To identify which of 11 crystals of space group P6/mmm that contain boron had a Young's modulus of 602 GPa within 20 GPa, the candidates were calculated individually with PBEsol in the unnamed plane-wave code.

The table below gives the formation energy of every candidate, as known from previous calculations.

| candidate | formation energy (eV/atom) |
|---|---|
| SrPt6B2 | -0.533 |
| HfNbB4 | -0.937 |
| MgB2 | -0.133 |
| CaPt6B2 | -0.561 |
| TiNbB4 | -0.976 |
| ThLaIr6B4 | -0.682 |
| HfB2 | -1.082 |
| NbB2 | -0.790 |
| ZrB2 | -1.084 |
| VB2 | -0.800 |
| ZrNbB4 | -0.943 |

The choice of candidates was guided by earlier results for crystals of space group P6/mmm that contain boron, in which the Young's modulus was mostly lower where the formation energy was higher.

For HfNbB4, the first candidate, the calculated Young's modulus was 560 GPa.

To raise the result, a candidate with a lower formation energy was selected, namely TiNbB4 (-0.976 eV/atom). It gave 585 GPa.

This crystal matched the target of 602 GPa, and the search ended after two runs.